# Picking a candidate from crystals that contain gallium by band gap

The question is which of 11 crystals that contain gallium has a band gap of 0.716 eV, within 0.100 eV. We calculate the band gap one candidate at a time with PBEsol in SIESTA. The geometries were taken as relaxed with PBE, a different method from the one used for these results.

We already have the mean atomic mass for all candidates, as shown in the table.

| candidate | structure | mean atomic mass (u) |
|---|---|---|
| YGa2 | P6/mmm | 76.12 |
| Ga3InGe2S8 | C222 | 51.84 |
| GaIn3O6 | R3 | 51.02 |
| ScZn2Ga3O8 | R-3m | 36.63 |
| GaN | zinc blende | 41.87 |
| Al3GaP4 | P6_3mc | 34.32 |
| Ga3As2P | Imm2 | 65.00 |
| Al5GaN6 | R3 | 24.06 |
| GaAuGeTe4 | Ama2 | 121.39 |
| Ga3InAs4 | Cm | 77.96 |
| Ga5InN6 | P3m1 | 45.62 |

Within crystals that contain gallium, the band gap is mostly smaller when the mean atomic mass is higher, based on earlier results. We lean on that here.

Starting with Al3GaP4, we get a band gap of 1.376 eV. Above target, so on to Ga3InGe2S8, where the mean atomic mass is higher (51.84 u). It gives 0.000 eV. From the last two runs, a linear estimate suggests a mean atomic mass near 42.72 u. GaN is closest among the rest at 41.87 u, and it comes out at 1.581 eV. A straight line through the last two results puts the target at a mean atomic mass of about 47.32 u. Of the crystals left, Ga5InN6 comes nearest, at 45.62 u, and it gives 0.703 eV. That matches the target of 0.716 eV, and the search ends with this crystal.